## Adjustment of the in-plane stress of Co4Si3Ge (R3) by biaxial strain in the (0001) plane

This entry records the search for the biaxial strain in the (0001) plane at which the in-plane stress of Co4Si3Ge (R3) reaches 1.961 GPa, within 0.400 GPa. Each run is a PBE calculation performed in GPAW 26.7.0. Calculations are available only at the following settings: -1, -0.5, +0.5 and +1 %.

A first calculation at -0.5 % returns -1.904 GPa. So far the result is too low. It is known that more stretching needs more tensile stress. The search therefore moves to +1 %, which yields 3.639 GPa.

Linear estimation from the two latest results suggests a setting of about +0.55 %. The nearest one available, +0.5 %, returns 1.851 GPa. The result is within the tolerance, so no further run is needed. In total, three runs were made.

The table that follows gathers all of the runs described above, in their original order.

\begin{tabular}{lr}
\hline
strain (\%) & in-plane stress (GPa) \\
\hline
-0.5 & -1.904 \\
1 & 3.639 \\
0.5 & 1.851 \\
\hline
\end{tabular}